There are 9 crystals of space group I-4m2 to choose from. We want one whose band gap is 1.0 eV, to within 0.1 eV. The band gap is calculated for each candidate in turn, with CP2K at the optB88-vdW level. We already have volumes per atom for all candidates from earlier calculations. They are listed below.

| candidate | volume per atom (Å³) |
|---|---|
| Si5C | 16.692 |
| AlGa4P5 | 20.995 |
| Ti2CO2 | 12.857 |
| Al2GaAs3 | 23.742 |
| Al2GaN3 | 11.020 |
| GeSb2S4 | 24.384 |
| Ga2In3As5 | 27.629 |
| LiIn2BiSe2 | 31.078 |
| Al2GaP3 | 20.873 |

In earlier results for crystals of space group I-4m2, candidates whose volume per atom is larger mostly have a band gap that is smaller. We rely on this when choosing.

For Ga2In3As5, the first candidate, we get 0.0 eV. The result is below the target. The next candidate should have a smaller volume per atom. We take AlGa4P5, whose volume per atom is 20.995 Å³, and get 1.6 eV. From a linear estimate, the target sits at a volume per atom of about 23.483 Å³. Al2GaAs3 (23.742 Å³) is the closest candidate left. We get 1.1 eV. This is the crystal the search was after. It took three runs to find it.